## Search over the biaxial strain in the (0001) plane for a desired density of Ag3AsO3 (R3c)

Which biaxial strain in the (0001) plane gives Ag3AsO3 (R3c) a density of 7.418 g/cm³, within 0.008 g/cm³? To find out, we ran r2SCAN calculations in VASP 6.6.1 at several settings. We were able to run the calculations at -0.75, 0, +0.75 and +1.5 %, and at no other settings.

Starting at 0 %, we obtain 7.468 g/cm³. Because stretching a crystal usually lowers its density, a result that is too high tells us which side of the range to try next. We therefore choose +1.5 % and obtain 7.365 g/cm³.

Based on a linear estimate through the last two runs, the target should lie at about +0.73 %. At +0.75 %, the nearest available setting, the result is 7.417 g/cm³. This lies within the tolerance, which completes the search.